Matching a required lattice parameter c within crystals with the wurtzite structure

To find a lattice parameter c of 7.5787 Å within 0.0900 Å among 12 crystals with the wurtzite structure, the candidates are calculated one by one with PET-OMat-S+D3(BJ) in UPET. The table below lists each candidate together with its mean atomic mass, which is known beforehand.

```
candidate  mean atomic mass (u)
MgTe                      75.95
BeO                       12.51
CdO                       64.20
MgS                       28.18
SiC                       20.05
ZnSe                      72.18
GaAs                      72.32
InSb                     118.29
ZnS                       48.72
MgO                       20.15
ZnTe                      96.49
BAs                       42.87
```

The choice of candidates is guided by earlier results for crystals with the wurtzite structure, in which a higher mean atomic mass mostly coincides with a larger lattice parameter c. For ZnS, the first candidate, the calculation gives 6.2380 Å. Because the result is too low, ZnTe is calculated next. Its mean atomic mass of 96.49 u is higher, and it yields 7.0602 Å. The result lies below the target. The search therefore moves to InSb, whose mean atomic mass is higher at 118.29 u, and obtains 7.5862 Å. This crystal matches the target 7.5787 Å, so the search stops here after three runs.